### Screening crystals of space group R-3 for a target elastic constant C11

Which of 15 crystals of space group R-3 has an elastic constant C11 of 225 GPa, within 5 GPa? We calculate the elastic constant C11 one candidate at a time with MACE-MPA-0+D3(BJ) in MACE. The candidates and their volume per atom, as obtained in earlier calculations, are:

| candidate | volume per atom (Å³) |
|---|---|
| La2AlGaO6 | 11.41 |
| Li2NbBiO6 | 11.61 |
| CaPbO3 | 14.50 |
| AlInO3 | 10.62 |
| Sc2AlGaO6 | 10.19 |
| Mg6TeSeO12 | 10.75 |
| Y2AlGaO6 | 10.66 |
| La2MnCdO6 | 13.05 |
| LaMg2TaO6 | 12.93 |
| Na2TaNbO6 | 12.05 |
| TaNbAg2O6 | 12.31 |
| Li2TaVO6 | 10.04 |
| Li2TaPO6 | 9.01 |
| NaTaO3 | 12.96 |
| MgAsSe3 | 24.30 |

For crystals of space group R-3, a lower elastic constant C11 has mostly been found together with a larger volume per atom, and the selection relies on this. The search begins with LaMg2TaO6. Its calculated elastic constant C11 is 272 GPa. Since the value lies above the target, we choose CaPbO3, a crystal with a larger volume per atom (14.50 Å³). It returns 208 GPa. The last two results, joined by a straight line, point to a volume per atom of roughly 14.08 Å³. La2MnCdO6, with 13.05 Å³, is nearest among those left and returns 224 GPa. This crystal meets the target of 225 GPa within the tolerance, so the search stops here.